### Determination of the thickness of a film with (0001) faces at which Al2O3 (R-3c) attains a given electron affinity

The electron affinity of Al2O3 (R-3c) is to be brought to 1.89 eV, with a tolerance of 0.03 eV, by varying the thickness of a film with (0001) faces. All values are obtained from HSE06@PBE calculations in GPAW. All structures used here had been relaxed beforehand, with PBE. Only a limited set of settings is available for the calculations, namely 4.4, 8.7, 13.1 and 17.5 Å.

The first run, at 13.1 Å, gives 1.42 eV.

This is too low, and from a single run the direction of the next step cannot be known. A second run is therefore made at 8.7 Å, giving 1.51 eV.

As the previous step was correct in direction but short of the target, the next run is made at 4.4 Å, giving 1.90 eV.

At 4.4 Å, a value of 1.90 eV is found, which meets the target. The search is therefore complete.